The task is to find, among 12 crystals of space group P2/m, a crystal with a band gap of 0.90 eV within 0.09 eV. We calculate one candidate after another with r2SCAN, using the unnamed plane-wave code. Before these calculations, we relax the crystal structures with PBE+D3(BJ). The following table gives the mean atomic mass for each candidate, which is known before the search.

```
candidate  mean atomic mass (u)
AlCuCl4                    38.7
HfTiSe2S2                  74.7
TaSbBr8                    94.2
InCuCl4                    53.4
PtSnS4                     73.7
TaSbCl8                    58.6
GaCuCl4                    45.8
ZrTiSe4                    75.8
TaSnSe4                   102.6
PtMoS4                     69.9
TaSbF8                     45.5
TaPtS4                     84.0
```

Among crystals of space group P2/m, a higher mean atomic mass mostly goes with a smaller band gap, according to earlier results. This guides which candidate I pick next.

The search opens with PtMoS4, which gives 0.00 eV. Since the last value is too low, the next candidate is GaCuCl4, with a lower mean atomic mass of 45.8 u. We obtain 0.91 eV. This matches 0.90 eV within the tolerance, so the search ends here after two runs.